### TaAlGe2O6 (P4/mmm): determination of the pressure required for a specified minimum direct gap

This memo sets out a search for the pressure giving TaAlGe2O6 (P4/mmm) a minimum direct gap of 2.29 eV within 0.01 eV, using HSE06@PBE calculations in GPAW 26.7.0. All structures were first relaxed at the PBEsol level. For this study, calculations are possible at 0, 5, 10 and 20 GPa and at no other setting.

The first run, at 0 GPa, gives 2.40 eV. Because the first setting was at the edge of the range and its value was too high, the remaining settings all lie in one direction. 10 GPa follows and returns 2.34 eV. A straight line through the last two runs suggests 18.3 GPa. The nearest setting that can be used is 20 GPa, giving 2.29 eV. That lies within tolerance, and no further runs are needed.